HfSi5N8 (I-4): the biaxial strain in the (001) plane is sought at which the density equals 4.783 g/cm³ within 0.004 g/cm³. Runs use PET-OMat-S in UPET 0.3.1. Runs are available only at 0, +1, +2 and +3 %.

Run 1 at +2 % yields 4.727 g/cm³.

The value is too low. Since stretching a crystal usually lowers its density, the next setting is 0 %, which gives 4.786 g/cm³.

This meets the target of 4.783 g/cm³ within tolerance, so no further runs are needed.

Interpolating between the runs gives about +0.10 % for exactly 4.783 g/cm³.